# Finding the thickness of a film with (11-20) faces at which CoAg (WC type) reaches a target surface energy

The question: at which thickness of a film with (11-20) faces does the surface energy of CoAg (WC type) reach 0.85 J/m², within 0.01 J/m²? We answer it with PBE calculations in VASP. The setting is limited to a fixed set. It can take 5.4, 6.8, 8.1 and 9.5 Å, and nothing in between.

We start at 5.4 Å. The result is 1.03 J/m². The first run used the setting at one end of the range, and its value came out too high. Only settings on one side remain, so 6.8 Å is next. It gives 0.97 J/m².

Right direction, too short a step. Next run: 8.1 Å. Result: 0.88 J/m². The last step went the right way, but not far enough. So we go further, to 9.5 Å. This gives 0.84 J/m². The result lies within the tolerance, so the search is over.